Calculations with r2SCAN in the unnamed plane-wave code are used to find the pressure that brings the volume per atom of NbP (I4_1md) to 14.92 Å³ within 0.09 Å³. Calculations are available only at the following settings: 0, 0.9, 2.1, 4.5, 9, 15, 22.5 and 30 GPa.

The search begins at 22.5 GPa, which gives 14.51 Å³. The value so far is too low. Since pressure lowers the volume per atom, the next run uses 4.5 GPa, which gives 15.61 Å³.

Using a linear estimate from the last two runs, the target lies at about 15.79 GPa. The nearest available setting, 15 GPa, gives 14.92 Å³. This is within the tolerance of the target, and the search ends.